# Setting the volume per atom of BaHgO2 (R-3m) with the biaxial strain in the (0001) plane: a worked example

Which biaxial strain in the (0001) plane gives BaHgO2 (R-3m) a volume per atom of 23.382 Å³? We accept any result within 0.020 Å³. To find out, we run PET-MAD-S 1.6+D3(BJ) calculations in UPET 0.3.1. Only the following settings can be chosen for a run: -1.5, -1, -0.5 and 0 %.

First we try 0 %. We obtain 23.534 Å³. The current value is too high. Here the physics helps, since stretching a crystal usually gives it more volume. The next setting is therefore -0.5 %. It gives 23.381 Å³. This result is within the tolerance. No more runs are needed. For a finer answer, interpolate between the runs. This gives about -0.497 % for exactly 23.382 Å³.